We searched for the biaxial strain in the (0001) plane that gave Cd4HgTe5 (R3m) a strain normal to the plane of 1.30 %, within 0.10 %. The calculations used Stillinger-Weber in LAMMPS. We could run the calculations at -1.6, -0.8, +0.8 and +1.6 % and at no other settings.

A first run at +0.8 % came out at -0.62 %. A crystal that is stretched in a plane usually gets thinner across it. The value so far was too low, so this fixed the side to search. We ran -1.6 % and obtained 1.23 %. The result was close enough to the target of 1.30 %. The search ended after two runs.